Our aim was to tune the share of Ge replaced by C until the mean nearest-neighbour distance of SiGe (zinc blende) came within 0.0200 Å of 1.9322 Å. All runs were done in UPET with PET-MAD-S 1.6. Our choice was restricted to the settings we could actually run, which were 0, 25, 50, 75 and 100 %.

The first run, at 0 %, gives 2.4048 Å. The value from the first run, at the extreme setting, was too high. With only one direction left to go, we moved on to 50 %. This run gave 2.0627 Å. Following a straight line through the two latest points, the target should be at roughly 69 %. At 75 %, the closest setting available, we get 1.9876 Å. The linear estimate from the last two runs is about 93 %. We used 100 %, the nearest available setting, which gives 1.8872 Å. In the end no setting worked. The settings 75 % and 100 % are neighbours, and 1.9322 Å falls between their results, yet both miss the tolerance. The nearest is 100 %, giving 1.8872 Å, and a linear interpolation puts the target at roughly 89 %.